Target: minimum direct gap of YNbO4 (P2_1/c) at 2.040 eV ± 0.007 eV. Variable: strain along [001] under uniaxial stress. Method revPBE, program SIESTA. Input structures: relaxed with PBE. Runs are available only at -2.4, -1.2, 0, +1.2 and +2.4 %.

Start at 0 %. Result: 2.099 eV. Value too high. Probe at -1.2 % to find the direction: 2.133 eV. From a linear fit to the last two runs, target near +2.1 %. Closest setting +2.4 % gives 2.038 eV. This is within the tolerance around the target of 2.040 eV, so the search ends here after three runs.